Finding the pressure at which ScNbO4 (P-4m2) reaches a given volume per atom

The target is a volume per atom of 10.287 Å³ for ScNbO4 (P-4m2), within 0.050 Å³, and the setting to find is the pressure. The runs used PBEsol in SIESTA. The setup allows runs at 0, 5, 10, 15 and 20 GPa and at no other settings.

Run one, at 0 GPa: 10.443 Å³. The value so far is too high. Since pressure lowers the volume per atom, the next run was 10 GPa, which gave 9.955 Å³. Drawing a straight line through the last two results puts the target near 3.2 GPa. I ran the nearest setting, 5 GPa, and got 10.185 Å³. The search ends without a setting inside the tolerance. 0 GPa and 5 GPa are neighbours, and 10.287 Å³ falls between their results, yet both miss it. 5 GPa comes closest with 10.185 Å³. Interpolating linearly between the two gives about 3.0 GPa for 10.287 Å³.